At which thickness of a film with (10-10) faces does the minimum direct gap of InSb (wurtzite) reach 0.367 eV, within 0.050 eV? Calculations with PBEsol in GPAW 26.7.0 answer this. Runs could be performed at 4, 8, 12 and 15.9 Å and at no other settings.

Starting at 4 Å, the value obtained is 1.396 eV. With the first run placed at the extreme end of the range and its result too high, the search could only move in one direction. 12 Å was therefore tried next, giving 0.567 eV. Although the last step moved in the right direction, it fell short, and a run further on at 15.9 Å gives 0.387 eV. Since this is within the tolerance of the target value, the search was complete after three runs.